# Setting the volume per atom of GeSn (I-4m2) by varying the strain along [110] under uniaxial stress

At which strain along [110] under uniaxial stress does the volume per atom of GeSn (I-4m2) come to 23.312 Å³, within 0.020 Å³? This is determined with r2SCAN in VASP 6.6.1. Calculations are available for -1, 0, +1 and +2 % only.

At -1 %, the first run yields 22.927 Å³. The result is too low, and stretching a crystal usually gives it more volume. The next setting is therefore +1 %, for which 23.171 Å³ is obtained. Linear estimation from the last two results gives about +2.2 %. At +2 %, the nearest setting available, 23.316 Å³ is obtained. The target is thus met within the tolerance after three runs.